Calculations with revPBE+D3(BJ) in CP2K 2026.2 are used to track down the pressure at which the density of AlGaB2N4 (P3m1) comes to 3.76 g/cm³, allowing a margin of 0.03 g/cm³. Runs are available at 0, 2, 4 and 8 GPa and at no other settings.

To begin with, a run at 0 GPa gives 3.65 g/cm³. It is known that pressure raises the density. Since the value found so far is too low, the search shifts accordingly to 4 GPa, where the result is 3.92 g/cm³. A linear estimate from the last two runs points to roughly 1.6 GPa, so the next run uses the nearest available setting, 2 GPa, and yields 3.82 g/cm³. Settings 0 GPa and 2 GPa sit next to each other in the available range, and the target of 3.76 g/cm³ falls between their results. Neither is close enough to count, however. The best that can be offered is 2 GPa, which gives 3.82 g/cm³, together with a linear estimate of about 1.3 GPa for where the target would be reached.